Searching crystals of four elements for a given formation energy

Here the aim is to find, among 9 crystals of four elements, one with a formation energy of −0.96 eV/atom, within 0.10 eV/atom. The calculations use PBE in VASP and cover one candidate at a time.

Below, the volume per atom of each candidate is given. All values stem from earlier calculations.

\begin{tabular}{lr}
\hline
candidate & volume per atom (Å³) \\
\hline
Mg4ZrSiO8 (C2/m) & 11.0 \\
Zr2TaAlW4 (P4/mmm) & 17.6 \\
CrAl9Si5Sn3 (P-62m) & 18.2 \\
La4PrCo10P10 (I4/mmm) & 15.9 \\
TiRu2BiO6 (R3) & 12.0 \\
Ba2NbCoO6 (P4/mmm) & 13.7 \\
VNiPt2Si2 (Pmc2\_1) & 14.2 \\
Mn3NiPd4Ge2 (R-3m) & 14.6 \\
In4Sb2AsP (P1) & 32.1 \\
\hline
\end{tabular}

Earlier results for crystals of four elements show that those with a larger volume per atom mostly have a higher formation energy. This guides the choice. The first calculation is for Mg4ZrSiO8. Its formation energy is −2.79 eV/atom. This is too low. So the next candidate should have a larger volume per atom. It is CrAl9Si5Sn3, with a volume per atom of 18.2 Å³. It gives 0.12 eV/atom. By a linear estimate, the target needs a volume per atom of about 15.5 Å³. Among the remaining crystals, La4PrCo10P10 is closest (15.9 Å³). It gives −1.01 eV/atom. The value is close enough to −0.96 eV/atom. This crystal is therefore the answer.